Using VASP 6.6.1 at the PBE level, we search for the biaxial strain in the (100) plane at which Si2GeN4 (Pm) attains a band gap of 3.69 eV, to within 0.03 eV. The settings considered here are limited to -1.2, 0, +1.2 and +2.4 %.

At 0 %, the first run returns 3.52 eV. As the result lies below the target and the direction of change is not yet known, a second calculation is carried out at +2.4 %. It gives 3.09 eV.

A linear estimate from the two latest runs gives approximately −0.9 %. Running at the nearest available setting, −1.2 %, yields 3.67 eV. The result agrees with 3.69 eV to within the tolerance, so the search ends here, after three runs in total.

All calculations are summarised in the following table, in chronological order.

\begin{tabular}{lr}
\hline
strain (\%) & band gap (eV) \\
\hline
0 & 3.52 \\
2.4 & 3.09 \\
-1.2 & 3.67 \\
\hline
\end{tabular}